Which of 10 films with (11-20) faces that contain nitrogen has an electron affinity of 2.92 eV, within 0.07 eV? To find out, the electron affinity is calculated with LDA in CP2K 2026.2, one candidate at a time. The crystal structures used here had previously been brought to equilibrium with PBE.

For every candidate, the band gap is known from previous calculations, as the following table shows.

```
candidate,crystal structure,film,band gap (eV)
In5As4N(11-20),R3m,4.2 Å,1.4
GaAlN2(11-20),P3m1,4.8 Å,1.5
YAlN2(11-20),R3m,5.1 Å,0.9
Sc3AlN4(11-20),R-3m,7.8 Å,0.2
AlGaInN3(11-20),P3m1,8.2 Å,0.8
AlN(11-20),P6_3/mmc,6.6 Å,2.1
Al2Ga2PN3(11-20),P3m1,8.3 Å,0.7
CdGeN2(11-20),R3m,8.4 Å,0.2
ScGaN2(11-20),P3m1,8.5 Å,1.7
YSc2AlN4(11-20),R3m,8.0 Å,1.5
```

The choice is guided by a trend seen in earlier results for films with (11-20) faces that contain nitrogen: those with a larger band gap mostly have a smaller electron affinity. The first candidate is In5As4N(11-20), and its electron affinity comes out at 4.01 eV. The value lies above the target. A larger band gap is needed, and ScGaN2(11-20), with 1.7 eV, gives 2.93 eV. This result is close enough to the target of 2.92 eV, which makes this crystal the one sought.